The search concerned 10 crystals that contain titanium. A mean nearest-neighbour distance of 2.3527 Å, with a tolerance of 0.0200 Å, was to be found, and the candidates were calculated one at a time at the MACE-MPA-0 level with MACE 0.3.16. The following table lists the candidates together with their known mean atomic mass.

| candidate | structure | mean atomic mass (u) |
|---|---|---|
| ZrTiN2O | Cc | 37 |
| BaTiTeO2 | I4mm | 69 |
| Zr4TiSn3O16 | Pmm2 | 43 |
| Ti2InN3 | P-3m1 | 42 |
| Ti3VS6 | R-3 | 39 |
| Ti5CN4 | I4/m | 31 |
| Zr2TiO6 | P-3m1 | 36 |
| Ti2PN | P4/mmm | 35 |
| TiCo4W | R-3m | 78 |
| TiCo6W | P4/mmm | 73 |

Among crystals that contain titanium, a higher mean atomic mass has mostly been found together with a larger mean nearest-neighbour distance in earlier results. The choice of the next candidate is guided by this.

For ZrTiN2O, calculated first, the result was 1.9726 Å.

A result below the target was obtained, so TiCo6W was selected, having a higher mean atomic mass of 73 u. The calculation gave 2.5358 Å.

The value exceeds the target. Accordingly, Zr4TiSn3O16, whose mean atomic mass is lower at 43 u, was calculated next and yielded 2.0784 Å.

Since the last result was too low, a candidate with a higher mean atomic mass was taken. For BaTiTeO2 (69 u), 2.3551 Å was obtained.

This crystal meets the tolerance and is recorded as the result of the search, which required four runs.